The question was which of 15 crystals of four elements would give an elastic constant C11 of 249.40 GPa, with a tolerance of 10.00 GPa. Candidates were calculated one after the other with MACE-MPA-0+D3(BJ) in MACE 0.3.16. The volume per atom of each candidate was already known from earlier calculations and is listed below.

```json
[
  {"candidate": "BaSrTeO", "structure": "P4/mmm", "volume per atom (Å³)": 30.9},
  {"candidate": "LaTaGe2O8", "structure": "I-4m2", "volume per atom (Å³)": 12.8},
  {"candidate": "CsBaBr2Cl", "structure": "P4/mmm", "volume per atom (Å³)": 47.0},
  {"candidate": "LaSc2RuO6", "structure": "R3", "volume per atom (Å³)": 12.6},
  {"candidate": "BaHfAs2O8", "structure": "P-3m1", "volume per atom (Å³)": 16.5},
  {"candidate": "Cs2BaPbCl6", "structure": "P4/mmm", "volume per atom (Å³)": 39.9},
  {"candidate": "Al8Te2Se3S3", "structure": "P3m1", "volume per atom (Å³)": 24.9},
  {"candidate": "Zn2Cd2Te3Se", "structure": "R3m", "volume per atom (Å³)": 30.3},
  {"candidate": "Zr2TiSe3S3", "structure": "P3m1", "volume per atom (Å³)": 22.1},
  {"candidate": "LaLuAl2O6", "structure": "P-3m1", "volume per atom (Å³)": 12.2},
  {"candidate": "Mg2SiSnO6", "structure": "R3", "volume per atom (Å³)": 10.1},
  {"candidate": "GaIn3Se2S2", "structure": "R3m", "volume per atom (Å³)": 27.1},
  {"candidate": "Lu2YGaO6", "structure": "P-6m2", "volume per atom (Å³)": 13.4},
  {"candidate": "MgAl2Se2S2", "structure": "R-3m", "volume per atom (Å³)": 22.2},
  {"candidate": "LuSc2AlO6", "structure": "P-6m2", "volume per atom (Å³)": 11.9}
]
```

Previous results for crystals of four elements pointed to a lower elastic constant C11 in those with a larger volume per atom, and this served as the guide for the search.

The calculation for the first candidate, LaTaGe2O8, gave 306.18 GPa. The result was above the target, and we moved to a larger volume per atom with BaHfAs2O8 (16.5 Å³), which gave 144.13 GPa. A straight line through the last two results put the target at a volume per atom of about 14.1 Å³. Of the candidates left, Lu2YGaO6 came nearest, at 13.4 Å³, and it gave 250.91 GPa. This was the crystal we had been looking for, and the search ended there.